Locating the biaxial strain in the (001) plane that yields a desired density for Ti2Ag (I4/mmm)

For Ti2Ag (I4/mmm), we vary the biaxial strain in the (001) plane until the density matches 6.516 g/cm³ to within 0.010 g/cm³, calculated with r2SCAN in the unnamed plane-wave code. No setting other than -1.5, 0, +1.5 and +3 % can be sampled.

The search begins at +1.5 %, with a result of 6.546 g/cm³.

The value obtained so far is too high. It is known that stretching a crystal usually lowers its density, so the search moves to +3 % and obtains 6.493 g/cm³. Between the neighbouring settings +1.5 % and +3 %, the results enclose the target of 6.516 g/cm³ without either falling inside the tolerance. The best available value is 6.493 g/cm³, obtained with +3 %. Interpolating linearly, the target would be reached at about +2.3 %.